Dependence of the mean nearest-neighbour distance of KLaTi2O6 (I-42m) on biaxial strain in the (001) plane

A target mean nearest-neighbour distance of 2.078 Å for KLaTi2O6 (I-42m), within 0.001 Å, is approached by varying the biaxial strain in the (001) plane, with each run computed using PBEsol in the unnamed code. Runs could be performed at -1.5, 0, +1.5 and +3 % only.

The search is started at -1.5 %, where 2.065 Å is obtained.

+1.5 % was tried next, because the value so far was too low and stretching a crystal usually moves its atoms apart. It gave 2.085 Å.

A linear estimate from the last two runs places the target near +0.4 %, so the closest available setting, 0 %, is used next and yields 2.078 Å.

This result is within the tolerance, so the search was concluded.

The following table gives all runs described above, in the sequence in which they were carried out.

| strain (%) | mean nearest-neighbour distance (Å) |
|---|---|
| -1.5 | 2.065 |
| 1.5 | 2.085 |
| 0 | 2.078 |